The biaxial strain in the (010) plane at which Si3Ge2SnC2 (Pm) reaches the volume per atom I was after

For Si3Ge2SnC2 (Pm), I searched for the biaxial strain in the (010) plane that sets its volume per atom to 17.1 Å³, within 0.1 Å³, using r2SCAN in GPAW. The settings available to me were limited to -1.6, -0.8, 0, +0.8 and +1.6 %.

At -1.6 %, the result is 16.3 Å³. So far the value was too low. It is well established that stretching a crystal usually gives it more volume, so the next setting to try was -0.8 %, and it gave 16.5 Å³. Drawing a straight line through the last two results, I expect the target near +1.60 %. I ran the closest available setting, +1.6 %, and got 17.1 Å³. Since this is within the tolerance, there was no need for another run.